## Selecting one of the sheets that contain copper by its band gap

Out of 8 sheets that contain copper we seek one whose band gap is 1.650 eV to within 0.070 eV, computing the band gap for one candidate at a time with r2SCAN+D3(BJ) in the unnamed plane-wave code.

For each candidate, the table lists the mean nearest-neighbour distance obtained in earlier calculations.

| candidate | form | mean nearest-neighbour distance (Å) |
|---|---|---|
| CuSnO2 | 2 layers | 2.00 |
| Cu2SO4 | single layer | 1.59 |
| Cu2Bi2SeSO2 | 3 layers | 2.33 |
| Cu2WS4 | 3 layers | 2.25 |
| CuCl2 | 2 layers | 2.28 |
| Ca2CuBr2O2 | single layer | 2.38 |
| CuTe | 4 layers | 2.58 |
| Cu2WP2Cl2 | single layer | 2.27 |

The choice of candidates is guided by a trend seen in earlier results for sheets that contain copper: where the mean nearest-neighbour distance is larger, the band gap is mostly smaller.

The first run is for CuTe and gives 0.000 eV. Since the value is too low, the next crystal should have a smaller mean nearest-neighbour distance. The choice is Cu2WS4, at 2.25 Å, and it yields 1.631 eV. The deviation is within the tolerance. The crystal sought has therefore been found after two runs.